The search asks which of 11 crystals that contain aluminium has a formation energy of -0.78 eV/atom, within 0.02 eV/atom. The formation energy is calculated with PET-MAD-S 1.6 in UPET, one candidate at a time. For every candidate, the mean atomic mass is known in advance and is listed in the following table.

| candidate | structure | mean atomic mass (u) |
|---|---|---|
| AlB3AsN3 | P3m1 | 22 |
| AlGaIn3Sb4As | Cm | 100 |
| Al5InAs5P | Pm | 55 |
| Al5InN6 | P2/m | 28 |
| Al4AsP3 | R3m | 34 |
| ScAlIn2N4 | I-42m | 45 |
| Al2Ga2SbAs3 | R3m | 67 |
| AlCdS2Cl | P2/m | 48 |
| AlInAs2 | F-43m | 73 |
| Al3In3Sb2AsP3 | Aem2 | 70 |
| Al6As3P2N | Cm | 39 |

In earlier results for crystals that contain aluminium, a higher formation energy mostly appears together with a higher mean atomic mass, and the search used this relation to decide which candidates to calculate.

The first candidate is Al3In3Sb2AsP3, which gives -0.40 eV/atom. The result is too high. A crystal with a lower mean atomic mass is chosen next, namely Al4AsP3, with 34 u, and the calculation gives -0.70 eV/atom. From a straight line through the previous two points, the target should correspond to a mean atomic mass of about 24 u. The candidate nearest to this is AlB3AsN3, with 22 u, which gives -0.79 eV/atom. The search ends with AlB3AsN3, whose value of -0.79 eV/atom meets the target after three runs in total.